At which biaxial strain in the (0001) plane does ZnO (wurtzite) have a mean nearest-neighbour distance of 1.983 Å, within 0.001 Å? To be answered by PBEsol calculations in VASP 6.6.1. Runs are available only at 0, +1.2, +2.4 and +3.6 %.

Initial setting 0 %, result 1.973 Å. Because stretching a crystal usually moves its atoms apart, a value that is too low calls for a step toward +1.2 %. Run at +1.2 %: 1.982 Å. This is within the tolerance around the target of 1.983 Å, so the search ends here after two runs.